### Searching films with (0001) faces for a target surface energy

Among 9 films with (0001) faces, one with a surface energy within 0.1 J/m² of 0.8 J/m² is sought. Calculations with PBE+D3(BJ) in CP2K 2026.2 are run for one candidate at a time. Earlier calculations give the mean nearest-neighbour distance for every candidate, as listed here.

| candidate | crystal structure | film | mean nearest-neighbour distance (Å) |
|---|---|---|---|
| SiO2(0001) | P3_221 | 9.1 Å | 1.5965 |
| GeO2(0001) | P3_221 | 9.5 Å | 1.7572 |
| SnO2(0001) | P3_121 | 10.4 Å | 1.9649 |
| Te(0001) | P3_121 | 13.9 Å | 2.9189 |
| AlGaO3(0001) | R-3 | 8.8 Å | 1.8700 |
| Si3N4(0001) | P6_3/m | 7.3 Å | 1.6813 |
| In2O3(0001) | R-3c | 9.7 Å | 2.1087 |
| BaSn3(0001) | P6_3/mmc | 5.4 Å | 3.2652 |
| Ge3N4(0001) | P6_3/m | 4.7 Å | 1.8061 |

For films with (0001) faces, earlier results suggest that the surface energy is mostly lower where the mean nearest-neighbour distance is larger. Candidates are chosen with this in mind. First in line is Ge3N4(0001), with a surface energy of 2.2 J/m². Too high. The search turns to BaSn3(0001), whose mean nearest-neighbour distance of 3.2652 Å is larger, and finds 0.6 J/m². By a linear estimate from the last two results, the target corresponds to a mean nearest-neighbour distance of about 3.0828 Å. Among those left, Te(0001) is nearest with 2.9189 Å. It gives 0.8 J/m². This crystal is the one that was looked for, found after three runs.